For MoTeSe (R3m), we look for the biaxial strain in the (0001) plane at which the mean nearest-neighbour distance equals 2.5786 Å to within 0.0020 Å. Each run uses PBE+D3(BJ) in GPAW. The setting can take the values -2.4, -1.2, 0, +1.2 and +2.4 %, and runs at intermediate settings are not possible.

We start at +2.4 % and obtain 2.6096 Å. So far the result is too high. It is known that stretching a crystal usually moves its atoms apart. This points to 0 % as the next setting, which yields 2.5928 Å. The straight line through the last two results meets the target at roughly −2.0 %. Running at the nearest setting, −2.4 %, gives 2.5783 Å. The result is close enough to 2.5786 Å, and no further runs are needed.